# Finding the biaxial strain in the (001) plane that gives W3Si5Ge (Imm2) a chosen volume per atom

The question here is at which biaxial strain in the (001) plane the volume per atom of W3Si5Ge (Imm2) reaches 13.440 Å³, within 0.040 Å³. I answered it with PET-MAD-S 1.6 calculations in UPET. Runs are possible only at the following settings: -1.6, -0.8, 0, +0.8 and +1.6 %.

A first run is made at 0 %. It gives 13.613 Å³. So far the result is too high. Since stretching a crystal usually gives it more volume, the next setting should be -1.6 %. The run with -1.6 % gives 13.264 Å³. The last two runs define a straight line. This line reaches the target at roughly -0.79 %. The run at the nearest setting, -0.8 %, gives 13.439 Å³. This is within the tolerance. The search is complete.